We want to find the biaxial strain in the (0001) plane at which ZnHgSeS (R3m) has a volume per atom of 25.73 Å³, to within 0.05 Å³. The calculations use PBE in GPAW. Keep in mind that the runs are limited to 0, +1, +2 and +3 %.

We start at +1 % and get 25.42 Å³. The current value is too low. From physics, stretching a crystal usually gives it more volume, so the search moves on to +2 %. The result is 25.75 Å³.

That is within the tolerance, so the search ends here after two runs. Interpolated between the runs, the setting for exactly 25.73 Å³ comes out near +1.94 %.